**A search over the pressure for a target volume per atom in WMo3Te3Se5 (P3m1)**

The aim is a volume per atom of 21.3 Å³ for WMo3Te3Se5 (P3m1), within 0.1 Å³, by changing the pressure. Each setting was calculated with rev-vdW-DF2, using VASP. Since the calculations can only be done at 0, 2, 4 and 8 GPa, the question really comes down to which of these settings gets closest.

Starting at 0 GPa, the value is 22.2 Å³. The current result is too high, and pressure lowers the volume per atom. Putting those two together, the next setting to try was 4 GPa. It gave 20.7 Å³. A linear estimate from the last two runs suggests 2.4 GPa. I ran the nearest available setting, 2 GPa, and got 21.3 Å³. This is close enough to the target of 21.3 Å³, and the search ends after three runs.